We look for the strain along [010] under uniaxial stress at which TaNb2VO10 (Pm) has a minimum direct gap of 1.63 eV. A deviation of up to 0.01 eV is accepted. The calculations use PBE in CP2K. Runs can be carried out at -2.4, -1.2, 0, +1.2 and +2.4 % and at no other settings.

The search starts at 0 %. The result is 1.68 eV. The result is above the target. A single run gives no direction. So a second run follows at +1.2 %, and it gives 1.63 eV. This value is close enough to 1.63 eV. The search ends after two runs.